Worked example: choosing from crystals of space group R3m that contain phosphorus by band gap

Among 10 crystals of space group R3m that contain phosphorus, which one has a band gap equal to 1.1 eV, to within 0.1 eV? We answer this by calculating the band gap of candidates in turn, using PBEsol in VASP.

For every candidate the mean atomic mass is known beforehand, as listed here.

\begin{tabular}{lr}
\hline
candidate & mean atomic mass (u) \\
\hline
Cu4PbP10 & 51.41 \\
Al2Ga2AsP3 & 45.16 \\
Li3AgPCl & 32.52 \\
Al3Ga2As4P & 55.11 \\
Ga4SbAsP4 & 59.95 \\
CaMg2P2O8 & 21.43 \\
TiNbPC & 45.94 \\
In7Sb4P3 & 98.84 \\
NaPCO & 20.49 \\
SrAg4BiP & 108.44 \\
\hline
\end{tabular}

Earlier results for crystals of space group R3m that contain phosphorus show that those with a higher mean atomic mass mostly have a smaller band gap. We use this to guide the choice.

The search opens with SrAg4BiP, which gives 0.0 eV. Since the value is too low, we choose In7Sb4P3, with a lower mean atomic mass of 98.84 u, and obtain 0.0 eV. To bring the value up, we move to Ga4SbAsP4, whose mean atomic mass of 59.95 u is lower. Its result is 0.0 eV. The target has not been reached, and so the next choice is Li3AgPCl, with a lower mean atomic mass (32.52 u). This gives 2.0 eV. A linear estimate from the last two results points to a mean atomic mass of roughly 44.86 u. Among those not yet tried, Al2Ga2AsP3 lies nearest with 45.16 u, and we obtain 1.1 eV. The search is complete: Al2Ga2AsP3 gives 1.1 eV, found after five runs.